# Screening crystals of four elements for a target density of states near the Fermi level

We have 14 crystals of four elements. We want one with a density of states near the Fermi level of 0.230 states/eV per atom, give or take 0.010 states/eV per atom. Each candidate is calculated in turn, using LDA in VASP 6.6.1. The crystal structures were relaxed beforehand, with r2SCAN+rVV10.

To guide the choice, we use the mean atomic mass. It is known for all candidates, as listed below.

```
candidate          mean atomic mass (u)
CaZnGeBi2 (P-6m2)                 119.2
NbMoSeS3 (Pm)                      60.7
GaBSbN (P3m1)                      54.1
GaBAsN (P3m1)                      42.4
GaBPN (P3m1)                       31.4
ZrSi3Ge2C2 (P3m1)                  43.1
PtWSe2S2 (C2/m)                   100.2
TaSnPbC (R3m)                     129.7
CaZnGeAs2 (P-6m2)                  65.6
GaInSbN (Cm)                       80.1
Si3Ge2PbC2 (P3m1)                  57.6
NbSnPbC (R3m)                     107.7
PtMoSeS3 (Pm)                      77.7
SiSnPbC (R3m)                      91.5
```

We can use a trend seen in crystals of four elements. Those with a higher mean atomic mass mostly have a higher density of states near the Fermi level.

We begin with PtWSe2S2. Its calculated density of states near the Fermi level is 0.451 states/eV per atom. Too high, so the next pick has a lower mean atomic mass. That is GaBSbN, at 54.1 u, and it comes out at 0.328 states/eV per atom. Above the target, so the next candidate should have a lower mean atomic mass. GaBPN, at 31.4 u, gives 0.167 states/eV per atom. Fit a straight line to the last two points. The target falls at a mean atomic mass of roughly 40.3 u. We pick GaBAsN (42.4 u), the nearest one left. We get 0.224 states/eV per atom. This crystal meets the target, 0.230 states/eV per atom, and we stop after four runs.